Searching among crystals of space group Pmn2_1 for a chosen minimum direct gap

We seek a crystal with a minimum direct gap of 4.1 eV, within 0.2 eV, among 12 crystals of space group Pmn2_1. Each candidate is calculated in turn with PBEsol, using Quantum ESPRESSO.

The table below lists the volume per atom for each candidate. These values come from earlier calculations.

| candidate | volume per atom (Å³) |
|---|---|
| CuAgSb2O4 | 14.238 |
| GaHO2 | 7.816 |
| KLaC2O6 | 13.534 |
| HgGeSe2 | 23.462 |
| CdHgS2 | 25.139 |
| Li3VO4 | 10.485 |
| GaInS2 | 21.308 |
| AlBN2 | 8.009 |
| AlInP2 | 22.692 |
| AlGaSe3 | 25.854 |
| AgAsF4 | 12.932 |
| HfTiO4 | 18.628 |

For crystals of space group Pmn2_1, the minimum direct gap has mostly decreased as the volume per atom increased in earlier results. The choice of the next candidate follows this pattern.

GaInS2 is calculated first. The result is 1.6 eV.

The result is below the target. Moving to a smaller volume per atom leads to Li3VO4, whose volume per atom is 10.485 Å³. The calculation gives 4.1 eV.

This crystal meets the target of 4.1 eV within the tolerance. Two runs were needed in total.